In this part I wanted to find out at which biaxial strain in the (001) plane the density of Fe2Ni3Pt3 (Pmm2) reaches 13.706 g/cm³, within 0.020 g/cm³. To answer this I ran calculations with PET-OMat-S in UPET. The settings available to me were 0, +0.8, +1.6 and +2.4 %, and no others.

The first calculation was at 0 %, and the result was 13.834 g/cm³. Because stretching a crystal usually lowers its density, and my value was too high, I tried +1.6 % next and obtained 13.561 g/cm³. I drew a straight line through my last two results, which crosses the target near +0.75 %. The nearest setting available was +0.8 %, giving 13.697 g/cm³. The result is within the tolerance, which ended the search after three runs.